Identifying, among films that contain zinc, a crystal with a given work function

The question is which of 13 films that contain zinc has a work function of 3.838 eV, within 0.040 eV. The work function is calculated with PBE in VASP, one candidate at a time.

Earlier calculations give the mean nearest-neighbour distance for each candidate, as shown below.

```
candidate        crystal structure                     film  mean nearest-neighbour distance (Å)
Li2Zn3CuN3(110)                  –  10 Å, Cu at the surface                                2.003
ZnFeNiSn(110)                 P4mm                    6.4 Å                                2.544
ZnIr2Si2(0001)               P-3m1                   16.5 Å                                2.428
ZnCo(10-10)              NiAs type                    6.8 Å                                2.453
ZnNiCuPt(110)                 Pmm2                    6.5 Å                                2.572
YZn4Au(11-20)               P6/mmm                    6.6 Å                                2.727
LaZnNi(10-10)                P-62m                    6.3 Å                                2.688
ZnCu(110)                CsCl type                    4.2 Å                                2.586
Zn2Al5(100)                   C2/m                    9.4 Å                                2.738
ZnGa2Au3(001)                    –  10 Å, Zn at the surface                                2.621
Mg2Zn(001)                    C2/c                    7.5 Å                                2.930
Zn2CoAu(110)                P4/mmm                    4.4 Å                                2.500
Mn2ZnNi(110)                P4/mmm                    4.1 Å                                2.472
```

Among films that contain zinc, a larger mean nearest-neighbour distance has in earlier results mostly gone with a smaller work function, which served as a guide in choosing the next candidate.

1. For ZnNiCuPt(110), the first crystal calculated, the work function is 4.986 eV.
2. This is too high, so a crystal with a larger mean nearest-neighbour distance is taken next: Mg2Zn(001), with a mean nearest-neighbour distance of 2.930 Å. It gives 3.864 eV.

Its result meets the target of 3.838 eV within the tolerance, which identifies it as the crystal sought.